Tuning the minimum direct gap of Ba2TiSnO6 (Pmm2) by biaxial strain in the (010) plane

The question is which biaxial strain in the (010) plane gives Ba2TiSnO6 (Pmm2) a minimum direct gap of 2.51 eV, allowing 0.01 eV. It is settled by PBEsol calculations in VASP. Of all possible settings, only -0.5, 0, +0.5 and +1 % are covered by calculations.

At 0 %, the starting point, the result is 2.47 eV. This is too low. A single run does not show which way to go, so a second run is made at +0.5 %. It gives 2.43 eV. A straight line through the last two runs reaches the target at about -0.50 %. The nearest available setting is -0.5 %, which gives 2.51 eV. With that, the result lies within the tolerance, and the search stops after three runs.